Goal: among 12 crystals that contain lanthanum, one with a formation energy of -3.269 eV/atom, within 0.100 eV/atom. The formation energy is calculated per candidate with PBEsol in GPAW. Previous calculations provide the mean nearest-neighbour distance of each candidate. The table lists them.

```
candidate   structure  mean nearest-neighbour distance (Å)
LaRu3Pb2       P6/mmm                                 2.80
LaLuTa2O8          C2                                 1.98
LaCoCuSi2       I-4m2                                 2.51
KLaSn2O6        I-42m                                 2.16
LaTlSe2          R-3m                                 3.07
LaLuRu6Si4     P6/mmm                                 2.54
LaLuPCl           R3m                                 2.74
LaCdCuPd        F-43m                                 2.97
La2ScAlO6      P4/mmm                                 2.07
LaFePO         P4/nmm                                 2.27
CsLaSe2          R-3m                                 3.16
LaCeCo2Si2       P4mm                                 2.53
```

Earlier results for crystals that contain lanthanum show that those with a larger mean nearest-neighbour distance mostly have a higher formation energy. This guides the choice of the next candidate.

We start with LaCdCuPd and obtain a formation energy of -0.350 eV/atom.

We need a lower value and therefore a smaller mean nearest-neighbour distance. The next candidate, LaLuTa2O8 (1.98 Å), yields -3.249 eV/atom.

With this result the target of -3.269 eV/atom is met, and the search among the crystals is complete.